Here's the question. We have 12 crystals of space group Fm-3m that contain chlorine. Which one has a Debye temperature of 282.5 K, within 5.0 K? We calculate the Debye temperature with PBEsol in GPAW, one candidate at a time. What we know going in is the mean atomic mass of every candidate:

| candidate | mean atomic mass (u) |
|---|---|
| Cs2NaLaCl6 | 64 |
| Cs2SnCl6 | 66 |
| Rb2SnCl6 | 56 |
| Cs2CdPbCl6 | 80 |
| K2CuAsCl6 | 43 |
| Cs2AlInCl6 | 62 |
| Cs2InAgCl6 | 70 |
| K2SnCl6 | 46 |
| Cs2PtCl6 | 75 |
| Cs2WCl6 | 74 |
| K2CuPCl6 | 39 |
| Cs2NaInCl6 | 62 |

Here is a useful trend. Among crystals of space group Fm-3m that contain chlorine, when the mean atomic mass is higher, the Debye temperature is mostly lower. Earlier results show this. We follow it.

First candidate: Cs2SnCl6. Result: 140.7 K.

That's below the target. We go for a lower mean atomic mass: K2CuPCl6, with 39 u. Result: 284.7 K.

This crystal fits. The search ends here.